Which of 8 crystals that contain nitrogen has a transverse speed of sound of 3.8 km/s, within 0.1 km/s? Candidates are calculated one by one with MACE-MPA-0 in MACE 0.3.16. For all candidates, the mean atomic mass is available beforehand:

| candidate | mean atomic mass (u) |
|---|---|
| Sc8AlInN10 (P4/m) | 32.1 |
| ZrMo2N3 (Cmc2_1) | 54.2 |
| ZrHf2NbN4 (Pmm2) | 74.6 |
| WMo3N4 (Fdd2) | 66.0 |
| Zr2TiNbN4 (Pmmm) | 47.4 |
| NbMoN (P3m1) | 67.6 |
| TiAlN2 (P4/mmm) | 25.7 |
| VCoN2 (R-3m) | 34.5 |

Earlier results for crystals that contain nitrogen show that a higher mean atomic mass mostly goes with a lower transverse speed of sound. This guides the choice.

Zr2TiNbN4 comes first, with a transverse speed of sound of 4.1 km/s. Too high. A crystal with a higher mean atomic mass comes next: ZrMo2N3, at 54.2 u. It gives 3.8 km/s. With this result, the crystal sought is identified.